Target: a maximum zone-centre phonon frequency without LO shift of 479.4 cm⁻¹ for Al2Ru (Fddd), within 0.8 cm⁻¹. Setting to vary: biaxial strain in the (001) plane. Each value is calculated with r2SCAN in VASP. Only -3, -2, -1 and 0 % can be used as settings.

Starting at −1 % gives 481.3 cm⁻¹.

Too high. With one point the direction is unclear. A second run at −3 % gives 491.2 cm⁻¹.

That step went the wrong way. A run on the other side, at 0 %, gives 477.1 cm⁻¹.

The search ends without a match. The target of 479.4 cm⁻¹ falls between the results for −1 % and 0 %. These are neighbouring settings, but both miss the tolerance. We report −1 %, which gives 481.3 cm⁻¹. Linear interpolation puts the target near −0.5 %.